**Share of Ti replaced by Ga as a control on the lattice parameter b of TiO2 (Pbcn)**

Which share of Ti replaced by Ga gives TiO2 (Pbcn) a lattice parameter b of 5.600 Å, within 0.001 Å, is the question here, and calculations with SevenNet-0 in SevenNet settle it. We restrict the runs to 0, 6.25, 12.5 and 25 %, and no intermediate settings are computed.

At 6.25 %, the first calculation yields 5.591 Å. This is too low, and a single run does not show which way to go, so a second run follows at 25 %. It gives 5.609 Å. A linear estimate places the target at about 15.6 %. Taking the nearest available setting, 12.5 %, we obtain 5.600 Å. This is within the tolerance of the target value, so the search ends.

The runs discussed above appear in order in the following table.

```
share replaced (%)  b (Å)
6.25                5.591
25                  5.609
12.5                5.600
```